### Which of the crystals of 5 elements has the wanted band gap

The question is which of 9 crystals of 5 elements has a band gap of 1.03 eV, within 0.10 eV. I calculated the band gap with r2SCAN in VASP, one candidate at a time. From earlier calculations we already know the mean nearest-neighbour distance of every candidate:

```
candidate       structure  mean nearest-neighbour distance (Å)
Ta2NbTl3B2O12        Amm2                                1.852
MgZn3Si2Ge2N8          P1                                1.843
NaLaZrHfO6          F-43m                                2.212
Al5Ga3In4As6P6         P1                                2.437
Cd3Pb9Te6SeS5          Cm                                3.013
ScZn2Al2InO8         C2/m                                1.963
MgZnSiGeO6             Cc                                1.744
Ca2Fe2BrClO4           Cm                                2.193
Sc4AlGaIn2N8         Fmm2                                2.184
```

Among crystals of 5 elements, the earlier data show mean nearest-neighbour distance and band gap mostly moving in opposite directions: a larger mean nearest-neighbour distance usually means a smaller band gap. The choice of candidates follows that.

1. The first candidate is Sc4AlGaIn2N8, and its band gap comes out at 1.84 eV.
2. Since the result is above the target, I picked a crystal with a larger mean nearest-neighbour distance, Al5Ga3In4As6P6 with 2.437 Å, and got 1.09 eV.

This crystal fits 1.03 eV, which means the search is over after two runs.